### Worked example: the biaxial strain in the (001) plane at which PbCl2 (Pnma) reaches a given minimum direct gap

The task is to find the biaxial strain in the (001) plane at which PbCl2 (Pnma) has a minimum direct gap of 5.687 eV, within 0.006 eV. Each trial is a PBE0@PBE calculation in GPAW. It should be borne in mind that the atomic positions and cell shapes come from a prior relaxation with r2SCAN. The calculations can be carried out only at the following settings: 0, +1.5, +3 and +4.5 %.

We begin at 0 % and obtain 5.714 eV. The opening run, at an extreme setting, gave too high a value. That leaves settings on a single side. Next is +1.5 %, with a result of 5.688 eV. We are within the tolerance, so the search is complete.